A crystal of specified formation energy from crystals that contain titanium

Among 11 crystals that contain titanium, one with a formation energy of -0.76 eV/atom, within 0.10 eV/atom, is sought. Candidates are calculated one at a time with r2SCAN in VASP 6.6.1.

Earlier calculations provide the mean nearest-neighbour distance of every candidate, listed below.

```
candidate    structure  mean nearest-neighbour distance (Å)
Hf2Ti2NbN5        Imm2                                 2.18
TiAl2Ag          P-6m2                                 2.79
TiSeS               Pc                                 2.31
BaSrTi2O6         Imm2                                 2.08
TiZnCu2Se4       I-42m                                 2.42
MgTi3       Cu3Au type                                 2.94
HfTi2Pb3O9        Pmm2                                 2.03
HfTiCN            P3m1                                 2.20
TiPdGe          P4/nmm                                 2.59
KHfTiBiO6        F-43m                                 2.13
HfTi5Ge4          P4/m                                 2.61
```

Among crystals that contain titanium, those with a larger mean nearest-neighbour distance have mostly had a higher formation energy in earlier results, and the choice of candidates follows this. Starting with Hf2Ti2NbN5 gives -1.81 eV/atom. The result is too low, so TiZnCu2Se4 follows, with a larger mean nearest-neighbour distance of 2.42 Å. It yields -0.72 eV/atom. The result is within the tolerance, and this crystal is the one sought.